The aim was to find the strain along [1-100] under uniaxial stress that brings the mean nearest-neighbour distance of Nb4AlC3 (P6_3/mmc) to 2.2577 Å, within a tolerance of 0.0010 Å, on the basis of PBEsol calculations carried out in VASP. Runs can be carried out only at -1.5, -0.75, 0, +0.75 and +1.5 %, with no intermediate settings.

The first run, at 0 %, gives 2.2672 Å.

So far the value is too high. It is known that stretching a crystal usually moves its atoms apart, and the search therefore continues with −1.5 %, for which we obtain 2.2547 Å.

Since the target falls between the values at −1.5 % and 0 %, we chose −0.75 %, which lies in between, and obtained 2.2608 Å.

The search ends without a setting inside the tolerance. The neighbouring settings −1.5 % and −0.75 % give results on either side of 2.2577 Å, and of these, −1.5 % is the closer, with 2.2547 Å. Linear interpolation between the two gives about −1.13 % for the target.